Looking among crystals of three elements for a given band gap

I look among 11 crystals of three elements for one with a band gap of 2.457 eV, to within 0.100 eV. Each candidate is calculated in turn with r2SCAN in GPAW 26.7.0. Before these calculations I had relaxed all crystal structures with PBEsol.

I already have the mean atomic mass for each of them:

```
candidate           mean atomic mass (u)
Pt4As7N (R3)                         110
TaNbC2 (R-3m)                         74
AlAgO2 (P6_3/mmc)                     42
V2CdO6 (C2/m)                         34
NaLiSe2 (P6_3/mmc)                    47
LiAg2Sn (Heusler)                     85
ZnCdF4 (Cmmm)                         42
ZnAl4Pd (R-3m)                        47
LuNbO4 (P-4m2)                        55
GeSn3O8 (I-42m)                       46
In2MoO6 (P-31m)                       47
```

My choice follows earlier results for crystals of three elements, in which a higher mean atomic mass mostly came with a smaller band gap.

Run 1 is AlAgO2, giving 1.983 eV. Below target, so I go to V2CdO6, with a lower mean atomic mass of 34 u, and get 2.429 eV. This crystal meets the target of 2.457 eV, and the search is over.